# Which of the crystals that contain zirconium has the wanted formation energy

Among 16 crystals that contain zirconium, we looked for one with a formation energy of -2.455 eV/atom, allowing 0.100 eV/atom, and evaluated the candidates one by one with PBE in VASP. The table below lists the mean nearest-neighbour distance of each candidate, as known from earlier calculations.

\begin{tabular}{lrr}
\hline
candidate & structure & mean nearest-neighbour distance (Å) \\
\hline
Ba2CaZr2HfO9 & Amm2 & 2.1986 \\
Zr2Al3C4 & P6\_3/mmc & 2.1165 \\
Ca2ZrPbO6 & Fm-3m & 2.2447 \\
ZrAl2PbO6 & P-3m1 & 1.9454 \\
Ca2ZrTiO6 & C2/m & 2.0640 \\
Sr2Zr2Se5S & Amm2 & 2.7491 \\
Zr2HfMoS8 & C2/m & 2.5009 \\
Zr2Hf2CN3 & Cmmm & 2.2886 \\
Zr3HfAl4N8 & P-3m1 & 2.1382 \\
ZrSi2SnO8 & P1 & 1.7399 \\
Zr3Hf2Se10 & I4/mmm & 2.8448 \\
Zr6BiSb & P-6m2 & 3.1340 \\
MgZr11Si8 & P4/m & 2.6400 \\
ZrAl2PbSe6 & I-42m & 2.6241 \\
Zr2NiP & P2\_1/m & 2.5043 \\
ZrTiN & Cmmm & 2.1585 \\
\hline
\end{tabular}

Earlier results for crystals that contain zirconium show that those with a larger mean nearest-neighbour distance mostly have a higher formation energy, which guides the choice among these candidates. For Zr2Al3C4, the first candidate, the formation energy is -0.540 eV/atom. Too high, so a smaller mean nearest-neighbour distance was needed next. ZrSi2SnO8, with a mean nearest-neighbour distance of 1.7399 Å, yields -2.518 eV/atom. The result falls within the tolerance, so this is the crystal the search was looking for.